We determine the share of Pt replaced by Au at which the lattice parameter a of Pt (fcc) reaches 3.9222 Å within 0.0080 Å, using EAM calculations in LAMMPS. Calculations are available only at the following settings: 0, 12.5, 75 and 100 %.

At 100 %, the initial calculation yields 4.0801 Å. An extreme setting was tried first. Its result was too high, which leaves only the settings on one side of it. Of these, 12.5 % is run next and gives 3.9396 Å. From a straight line through the last two runs, the target lies at about 2 %. The run at 0 %, the closest available setting, gives 3.9201 Å. Result: 0 %, giving 3.9201 Å (target 3.9222 Å). Total: three runs.

The following table gives each run described above, in the order in which it was made.

```
share replaced (%),a (Å)
100,4.0801
12.5,3.9396
0,3.9201
```